We have 10 crystals that contain platinum and want the one with a net spin moment per atom of 0.65 μB, allowing 0.06 μB. The net spin moment per atom is calculated with TPSS in VASP for one candidate at a time.

The table below lists the density of states near the Fermi level for each candidate, taken from earlier calculations.

| candidate | structure | DOS within 0.2 eV of the Fermi level (states/eV per atom) |
|---|---|---|
| MnNiPdPt | Pmmm | 0.783 |
| MnGaPt2 | Heusler | 0.501 |
| MnFeCoPt | P4mm | 0.629 |
| Mn2CoPt | P4/mmm | 0.471 |
| CoNi4PdPt2 | Pmmm | 1.281 |
| MnCoPdPt | P4mm | 1.154 |
| NiPt2 | fluorite | 1.037 |
| Ni3Pt | Cu3Au type | 1.464 |
| MnCoNiPt | Pmmm | 1.218 |
| FeCoNi4Pt2 | Pmmm | 1.017 |

We pick candidates with one trend in mind. In earlier results for crystals that contain platinum, a higher density of states near the Fermi level mostly came with a smaller net spin moment per atom.

1. We start with Mn2CoPt. Its net spin moment per atom is 2.26 μB.
2. That is too high, so the next candidate should have a higher density of states near the Fermi level: CoNi4PdPt2, with 1.281 states/eV per atom. It gives 0.72 μB.
3. Since we are above the target, we move to a higher density of states near the Fermi level and try Ni3Pt, with a density of states near the Fermi level of 1.464 states/eV per atom. This gives 0.63 μB.

This lies within the tolerance of the target, so we have found our crystal.